### Choosing the pressure that gives HfZn2SnN4 (Pc) a target band gap

Here is a search problem. For HfZn2SnN4 (Pc), at which pressure does the band gap come to 1.348 eV within 0.010 eV? The runs use PBE in the unnamed plane-wave code. The available settings are limited to 0, 4, 8 and 16 GPa.

As a starting point we take 16 GPa, which gives 1.466 eV.

We began at one end of the range and got a value above the target. The search can only continue in one direction now. Trying 4 GPa gives 1.286 eV.

A linear estimate from the last two runs puts the target at roughly 8.1 GPa. The nearest setting we can use is 8 GPa, which gives 1.353 eV.

That is within the tolerance of the target, so no further runs are needed.